Among 11 films that contain oxygen, the crystal with an ionisation energy of 7.444 eV, within 0.090 eV, was searched for by calculating candidates individually with optB86b-vdW in VASP. The geometries were taken from earlier relaxations performed with PBEsol. Prior calculations have established the band gap of all the candidates, and we summarise them as follows.

```
candidate	crystal structure	film	band gap (eV)
YNbO4(100)	P2_1	15.3 Å	2.55
CuScO2(11-20)	P6_3/mmc	8.0 Å	2.12
AlIn2Cu3O6(100)	–	14 Å, O at the surface	0.20
MgZnO2(010)	Pmc2_1	11.2 Å	1.74
Sr2SO3(100)	–	10 Å, S at the surface	1.80
YVO4(100)	I4_1/amd	7.1 Å	3.09
TiO2(100)	P4_2/mnm	6.9 Å	2.15
TaAgO3(11-20)	R-3c	11.0 Å	1.92
NbInO4(001)	P2/c	5.1 Å	2.68
Mg3Ge2O5(001)	–	10 Å, Ge at the surface	1.81
Ga2O3(0001)	R-3c	6.7 Å	3.14
```

Among films that contain oxygen, earlier results show that a larger band gap generally goes with a higher ionisation energy. This trend guided the choice of candidates.

1. NbInO4(001) was calculated first, with an ionisation energy of 7.095 eV.
2. With the result below the target, the search moved to YVO4(100), whose band gap is larger at 3.09 eV, and obtained 7.477 eV.

This crystal thus satisfies the target of 7.444 eV and concludes the search.